Exercise: at which pressure does the Fermi velocity of Sc (hcp) reach 2.726 ×10⁵ m/s, within 0.010 ×10⁵ m/s? Calculations with PBE in FLEUR MaX-R8.1 answer this. The geometries come from an earlier relaxation with another method, PBEsol. Runs are possible only at 0, 2, 4 and 6 GPa.

Start at 0 GPa: the result is 2.438 ×10⁵ m/s. Result of the first run: too low, at the end of the range. Hence the search continues on the one remaining side, with 4 GPa, which gives 2.636 ×10⁵ m/s. The last two runs, joined by a straight line, meet the target at about 5.8 GPa. At 6 GPa, the nearest setting, the result is 2.727 ×10⁵ m/s. The result meets the target 2.726 ×10⁵ m/s within the tolerance, so no further run is needed.